# Finding the shear strain between [11-20] and [1-100] that gives InP (wurtzite) a chosen mean nearest-neighbour distance

Let me now determine at which shear strain between [11-20] and [1-100] the mean nearest-neighbour distance of InP (wurtzite) equals 2.580 Å to within 0.001 Å. I calculate it with GFN1-xTB, running tblite. I can only run the calculation at 0, +2.25, +4.5 and +6.75 %, so I will restrict the search to these settings.

My first calculation is at 0 %. It gives 2.588 Å. My first run used a setting at one end of the range, and the value came out too high. That leaves settings on one side only, so I try +4.5 % next, which gives 2.579 Å. This is close enough to the target of 2.580 Å, and the search ends after two runs. Interpolated between the runs, the setting for exactly 2.580 Å comes to about +4.00 %.